This section shows how the pressure needed for an effective electron mass of 2.58 mₑ in CeO2 (fluorite) can be found by calculation. We accept a deviation of 0.01 mₑ and use PBEsol in CP2K. It should be kept in mind that runs are possible at 0, 2.5, 5 and 10 GPa and at no other settings.

A first calculation is made at 0 GPa. The result is 2.73 mₑ.

Since the first run sat at the edge of the available settings and its value was too high, the remaining settings all lie on one side. Of these, 5 GPa is tried next and gives 2.65 mₑ.

A linear estimate from the last two runs places the target near 9.4 GPa. The closest setting we can use is 10 GPa, and there the result is 2.58 mₑ.

Since this value is close enough to the target of 2.58 mₑ, the search is complete. It took three runs.